Search over pressure for a given minimum direct gap of AlGa3O6 (Cm)

The aim is to find the pressure at which the minimum direct gap of AlGa3O6 (Cm) reaches 2.721 eV, to within 0.020 eV. This is answered with PBE calculations in Quantum ESPRESSO 7.5. The available runs are restricted to 0, 2.5, 5, 7.5 and 10 GPa.

The first run, at 7.5 GPa, gives 2.823 eV.

Too high so far. A second run, needed to establish the direction, is made at 10 GPa and returns 2.915 eV.

On a linear estimate from the two most recent runs, the target lies near 4.7 GPa. A run at 5 GPa, the nearest available setting, gives 2.727 eV.

This falls within tolerance, so the search is complete after three runs.